My question here is simple: what biaxial strain in the (001) plane brings the minimum direct gap of PbTe (rock salt) to 0.627 eV, give or take 0.009 eV? To find out, I ran WC calculations in GPAW. Only the following settings could be computed: -2, -1, 0, +1 and +2 %.

I began with 0 %, which gives 0.590 eV. Since the value is too low and one run cannot show the direction, I added a run at -1 %. It gives 0.538 eV. By a straight line through the last two points, the target should lie around +0.7 %. At +1 %, the nearest setting, the result is 0.625 eV. That is close enough to the target of 0.627 eV, so the search ends after three runs.